At which thickness of a film with (110) faces does the mean nearest-neighbour distance of CdTe (zinc blende) reach 2.73 Å, within 0.01 Å? Calculations with PBEsol in GPAW answer this question. Runs are restricted to 4.6, 9.2, 13.8 and 18.4 Å, and no intermediate settings can be computed.

Starting at 18.4 Å, the calculation yields 2.78 Å. Because the opening run already used the outermost setting and came out too high, the search could move in one direction only. The next run used 9.2 Å, with the result 2.76 Å. Moving further in the same direction, to 4.6 Å, yields 2.73 Å. Since the result falls within the tolerance of the target, the search ends.